The biaxial strain in the (0001) plane that gives Pd (P6_3/mmc) a chosen volume per atom

For Pd (P6_3/mmc), the volume per atom depends on biaxial strain in the (0001) plane. The aim is a value of 14.997 Å³, within 0.020 Å³. The calculations are done with MEAM in LAMMPS. The settings at which a calculation may be performed are restricted to 0, +1, +2 and +3 %.

The search begins at 0 %. There the value is 14.718 Å³.

So far the result was too low. It is known that stretching a crystal usually gives it more volume. That pointed to +2 % as the next setting. The run gave 15.009 Å³.

The target is 14.997 Å³, and this is within the tolerance. We stop here.

Exactly 14.997 Å³ lies at about +1.92 %. This follows from interpolating between the runs.